We want to find the biaxial strain in the (100) plane at which Al2In2Sb3As (Pmm2) has a mean nearest-neighbour distance of 2.667 Å, allowing 0.002 Å either way. Each run is a calculation with PBEsol in VASP. Runs are available at -1.6, -0.8, 0, +0.8 and +1.6 % and at no other settings.

A first calculation at 0 % yields 2.650 Å.

The result is too low, and stretching a crystal usually moves its atoms apart. Following that, we choose +1.6 % for the next run and obtain 2.667 Å. This lies within the tolerance, so we are done.